For Ti (hcp), we vary the share of Ti replaced by Ga until the distance to the site's neighbours matches 2.8635 Å within 0.0020 Å. All runs use r2SCAN in the unnamed plane-wave code. The available settings are limited to 0, 2.08, 3.12 and 5.56 %.

Our starting point is 3.12 %, with a result of 2.8590 Å. This is too low, and a single run does not show which way to go, so we add a run at 0 %. It gives 2.9035 Å. The runs at 0 % and 3.12 % fall on either side of the target. We choose 2.08 %, between them, and find 2.8643 Å. With 2.8643 Å at 2.08 %, the target of 2.8635 Å is met.